Among 11 crystals that contain cadmium, the aim was to find one with an elastic constant C13 of 68 GPa within 2 GPa. The elastic constant C13 was calculated for one candidate at a time with r2SCAN in VASP.

The table below gives the volume per atom for each candidate, as obtained in previous calculations.

| candidate | structure | volume per atom (Å³) |
|---|---|---|
| CaCdO2 | P4/mmm | 13.5 |
| CdAs2O6 | P-31m | 11.1 |
| CdPd | P4/mmm | 17.1 |
| CdHg2Te2S | P3m1 | 32.2 |
| MgBeCd2Te4 | P3m1 | 31.7 |
| Cd2SeS | P3m1 | 27.2 |
| AlCdSbSe | R3m | 29.1 |
| Cd2HgS3 | P3m1 | 25.7 |
| CdAg | WC type | 18.9 |
| Cd2HgTe3 | I-4m2 | 35.4 |
| CdHgS2 | P4/mmm | 20.8 |

The choice was guided by earlier results for crystals that contain cadmium, in which a larger volume per atom mostly went with a lower elastic constant C13.

For Cd2HgS3, the first crystal calculated, the result was 43 GPa. Since the value fell short of the target, the next candidate had a smaller volume per atom. This was CdAg (18.9 Å³), which gave 67 GPa. This value agreed with the target of 68 GPa within the tolerance, and the crystal was taken as the one sought.